# Tuning the shear modulus of ScN (rock salt) by share of Sc replaced by Y

Calculations with PET-OMAD-S in UPET 0.3.1 were used to determine the share of Sc replaced by Y for which ScN (rock salt) reaches a shear modulus of 153 GPa, within 3 GPa. The available runs are restricted to 0, 25, 75 and 100 %, and intermediate settings were not computed.

Starting at 0 %, we obtain 164 GPa. With the first run at an extreme setting giving too high a value, there was only one way to go, and 25 % was run next, giving 147 GPa. Between the neighbouring settings 0 % and 25 % the result crosses the target of 153 GPa, but neither lies within the tolerance, so no available setting fits. Of the two, 25 % comes closest with 147 GPa, and a linear estimate puts the target at about 16 %.